The task is to find, among 12 crystals of space group Imm2 that contain carbon, one whose density is 3.037 g/cm³ within 0.300 g/cm³. The density comes from PBE calculations in GPAW 26.7.0, run for one candidate at a time.

The following list gives the mean atomic mass of each candidate, known in advance.

```
candidate,mean atomic mass (u)
Si4Ge3SnC2,47
HfSi4C5,35
Ta4Nb4PC7,76
Hf2TiCN2,74
Ta2NbV2C5,62
Si2Ge2SnC,55
Si4GeC,33
SnGeSiC,58
Hf2Ta2NbC5,87
Li3SiC2,12
WSi2C3,46
Ge5C,63
```

For crystals of space group Imm2 that contain carbon, earlier results link a higher mean atomic mass to a higher density in most cases. This is used to pick the next candidate.

For Hf2Ta2NbC5, the first candidate, the result is 12.328 g/cm³. The last result lies above the target. Going to a lower mean atomic mass, the choice is Si4GeC with 33 u, giving 3.130 g/cm³. This is close enough to 3.037 g/cm³, and the search ends here after two runs.